# Finding the pressure at which ZnS (zinc blende) reaches a target mean nearest-neighbour distance

The task is set for ZnS (zinc blende). At which pressure does its mean nearest-neighbour distance come to 2.29 Å, within 0.01 Å? Calculations with PBEsol in VASP 6.6.1 are used to answer this. The runs are limited to 0, 3, 6, 9 and 12 GPa.

The first run is made at 0 GPa. It gives 2.32 Å. 6 GPa is chosen next. The reason is that the current value is too high and pressure usually brings the atoms closer together. The run at 6 GPa gives 2.27 Å. A straight line through the last two results points to about 3.6 GPa. The closest available setting, 3 GPa, gives 2.29 Å. This lies within the tolerance of the target. The search is finished after three runs.